Aim: to find the biaxial strain in its plane at which the mean nearest-neighbour distance of HfTiS4 (single layer) reaches 2.4771 Å, within 0.0010 Å. Method: PBE calculations in GPAW. The protocol allows calculations at 0, +1, +2 and +3 % and at no intermediate or further settings.

An initial run at 0 % returns 2.4695 Å. The current result is too low. It is known that stretching a crystal usually moves its atoms apart, so the search moves to +2 %, where the value is 2.4849 Å. On a linear estimate the target lies at about +1.0 %. Of the settings available, +1 % is nearest. It gives 2.4771 Å. This is within the tolerance, and the search ends.